The question is at which thickness of a film with (100) faces the electron affinity of SnO2 (rutile) reaches 6.460 eV, within 0.020 eV. Calculations with PBEsol in VASP answer it. Calculations can be performed at 4.8, 7.2, 9.5 and 11.9 Å and at no other setting.

The search starts at 4.8 Å. The result is 6.205 eV.

Step one took the extreme setting. The value came out too low. This leaves settings on a single side. 9.5 Å is chosen next. The result is 6.459 eV. This lies within the tolerance. The search ends after two runs.